The objective was a maximum zone-centre phonon frequency without LO shift of 178.5 cm⁻¹, within 20.0 cm⁻¹, from one of 9 crystals of space group I4/mmm that contain tungsten. Candidates were calculated one after another in UPET 0.3.1 with PET-OMat-S. The table below gives the known mean atomic mass for every candidate.

```
candidate  mean atomic mass (u)
Ti2TaW5                  149.49
Ag4WO4                    75.48
WMo8                     105.72
TaW2                     182.88
Al3W                      66.20
NbW4C5                    88.83
WSi2                      80.00
Ni2W                     100.41
NiW2                     142.12
```

The candidates were ordered using a trend found in earlier results for crystals of space group I4/mmm that contain tungsten: those with a higher mean atomic mass mostly had a lower maximum zone-centre phonon frequency without LO shift. Run one was done for WMo8 and gave 255.0 cm⁻¹. Too high. The next candidate, NiW2, had a higher mean atomic mass (142.12 u) and gave 177.2 cm⁻¹. The requirement was met, and no further crystals were examined.